**Finding the share of Ti replaced by Zr at which TiMo2 (Fmmm) reaches a given lattice parameter b**

I looked for the share of Ti replaced by Zr at which the lattice parameter b of TiMo2 (Fmmm) comes to 4.534 Å, within 0.001 Å, using PET-MAD-S 1.6 in UPET. We can only run the calculations at 0, 8.33, 12.5 and 25 %.

The first setting is 8.33 %. The result is 4.531 Å. This is below the target, and the direction is not yet known. A second run at 12.5 % gives 4.534 Å. This lies within the tolerance of the target, which ends the search.